# Searching crystals that contain tin for a wanted volume per atom

The goal is a volume per atom of 11.04 Å³, within 0.80 Å³. The candidates are 10 crystals that contain tin. We calculate them one after the other with PBE, using VASP. The mean atomic mass of each candidate is already known. It is listed below.

| candidate | structure | mean atomic mass (u) |
|---|---|---|
| CaSn2O5 | Cmcm | 45 |
| SnO2 | P4_2/nmc | 50 |
| SnH2 | P6/mmm | 40 |
| ZrSn3O8 | Pmm2 | 48 |
| SnTe3 | Immm | 125 |
| Si2Sn | P6_3/mmc | 58 |
| Nb2SnB2O | P4/mmm | 57 |
| BaSn3 | P6_3/mmc | 123 |
| SnPb5Se6 | P-3m1 | 136 |
| CdSn2 | I4/mmm | 117 |

Earlier results for crystals that contain tin show a pattern. Those with a higher mean atomic mass mostly have a larger volume per atom. This guides our choice.

Candidate 1 is Si2Sn. We get a volume per atom of 21.62 Å³. The value is above the target. So the next crystal should have a lower mean atomic mass. CaSn2O5 has 45 u, and it gives 14.83 Å³. The result is too high. Next comes a crystal with a lower mean atomic mass. We take SnH2 (40 u) and get 10.67 Å³. This is the crystal we were looking for.